Determination of the pressure at which ZrHf7Si8 (Pmmm) attains a specified lattice parameter b

This entry determines, by calculations with PBEsol in VASP, the pressure that brings the lattice parameter b of ZrHf7Si8 (Pmmm) to 7.6407 Å within 0.0040 Å. The available runs are limited to the settings 0, 4, 8 and 16 GPa.

Starting at 16 GPa, one obtains 7.5483 Å. It is known that pressure usually shortens the lattice parameters. With the current value too low, the appropriate next setting is therefore 8 GPa, giving 7.6000 Å.

Linear estimation from the last two runs suggests 1.7 GPa. Taking the nearest available setting, 0 GPa, one obtains 7.6379 Å. This falls within the tolerance of the target, so the search ends.